We look for the share of In replaced by Ga at which In2AsP (Cm) has a lattice parameter b of 4.17 Å, within 0.02 Å. All runs use PBEsol in VASP. Only the settings 0, 16.7, 66.7, 83.3 and 100 % are available for runs.

Starting at 83.3 % gives 3.97 Å. The value is too low, but a single run cannot tell which way to move. At 100 % we get 3.91 Å. A linear estimate from the last two runs puts the target near 28 %. We run at 16.7 %, the closest available setting, and get 4.17 Å. The result meets the target of 4.17 Å within tolerance, and the search is complete.